Using LDA in SIESTA, we calculate the band gap of 12 crystals that contain chlorine one by one until one reaches 1.7 eV within 0.1 eV.

We start from the mean atomic mass, which the table gives for each candidate.

| candidate | structure | mean atomic mass (u) |
|---|---|---|
| CuPb2Cl2O2 | I4/mmm | 83 |
| Zr2BrN2Cl | R3m | 54 |
| BiSCl | Pnma | 92 |
| NiAgPCl | R3m | 58 |
| NbBiCl | R3m | 112 |
| Rb2TeCl6 | Fm-3m | 57 |
| Sr3Ga2Cl2O5 | I4/mmm | 46 |
| Cu4BrCl3 | P-43m | 55 |
| NaLiCl2 | P4/mmm | 25 |
| ZrNCl | R-3m | 47 |
| Rb3Ge3I6BrCl2 | Cm | 92 |
| BiClO | Pnma | 87 |

The choice follows a trend in earlier results for crystals that contain chlorine: a higher mean atomic mass usually comes with a smaller band gap.

We begin with NiAgPCl, which gives 0.0 eV. Too low. The next candidate, NaLiCl2, has a lower mean atomic mass (25 u) and yields 5.6 eV. A linear estimate from the last two results suggests a mean atomic mass of about 48 u. Among those left, ZrNCl is nearest, at 47 u. Its result is 1.7 eV. It is the crystal the search is after, so no further candidate is checked.